**AlGa3SbAs3 (Cm): finding the share of As replaced by P that gives a wanted lattice parameter c**

The aim here is to find the share of As replaced by P at which AlGa3SbAs3 (Cm) has a lattice parameter c of 13.37 Å, to within 0.02 Å. The runs were done with PBE in VASP. Calculations are available only at the following settings: 0, 33.3, 66.7, 83.3 and 100 %.

Starting from 0 %, the first result is 13.79 Å. The first run sat at one end of the available settings and its value came out too high. That leaves only the settings on one side, so the next run uses 33.3 %, which gives 13.65 Å. A straight line through the last two runs reaches the target at about 100 %. The nearest available setting is 100 %, which gives 13.37 Å. This is within the tolerance of the target, so the search stops here after three runs.